Calculations with PBE in CP2K were made, one candidate at a time, to find which of 9 films with (010) faces reached an ionisation energy of 5.021 eV, within 0.040 eV. Relaxation of the crystal structures had been carried out beforehand with PBEsol. The band gap of each candidate was already known from earlier calculations and is listed below.

| candidate | crystal structure | film | band gap (eV) |
|---|---|---|---|
| ScGe2SbTe5(010) | Cm | 8.9 Å | 0.25 |
| CuAgS(010) | Cmcm | 13.5 Å | 0.32 |
| V2CdO6(010) | C2/m | 7.1 Å | 2.28 |
| Hg2SeS(010) | Cm | 10.6 Å | 0.74 |
| Si3GeBr(010) | – | 13 Å, H-capped, Br at the surface | 0.62 |
| Ge5Te3S2(010) | Cm | 6.0 Å | 0.57 |
| Al2In3SbAs4(010) | Cm | 8.5 Å | 1.06 |
| Zn2SiO4(010) | Pbam | 9.4 Å | 2.07 |
| Ge4TeSeS2(010) | Cm | 9.9 Å | 0.68 |

The choice was guided by earlier results for films with (010) faces, in which a larger band gap mostly went with a higher ionisation energy.

The first candidate was Zn2SiO4(010), whose ionisation energy came out as 5.709 eV.

To bring the value down, the search moved to a smaller band gap: Al2In3SbAs4(010), with 1.06 eV, gave 5.038 eV.

It was thus the crystal the search had aimed at, and no further candidates were examined.